**Screening crystals of three elements for a target mean nearest-neighbour distance**

Among 11 crystals of three elements, a crystal with a mean nearest-neighbour distance of 2.324 Å, within 0.020 Å, is sought. Each candidate is calculated in turn with optB88-vdW using SIESTA.

The candidates and their known mean atomic mass are as follows.

```
candidate	structure	mean atomic mass (u)
LiAg3Cl4	P-43m	59.04
In2PN	P-6m2	68.66
LaIr3Pb2	P6/mmm	188.33
HfTi3Si8	Amm2	45.56
V2Ir3Ru3	R-3m	122.72
Zr3PC	R3c	63.33
Zr3NbC4	Cmmm	51.83
Mg7Se3S4	R3m	38.23
TiAlCu2	Heusler	50.49
MoTeSe	P-6m2	100.84
ReWTe4	P-6m2	146.74
```

Among crystals of three elements, those with a higher mean atomic mass have mostly had a larger mean nearest-neighbour distance in earlier results, and the search uses this as a guide.

The search starts with Zr3PC, which gives 2.365 Å.

This is above the target, so the next candidate has a lower mean atomic mass: Zr3NbC4, with a mean atomic mass of 51.83 u. It gives 2.309 Å.

This lies inside the tolerance, which identifies this crystal as the one sought.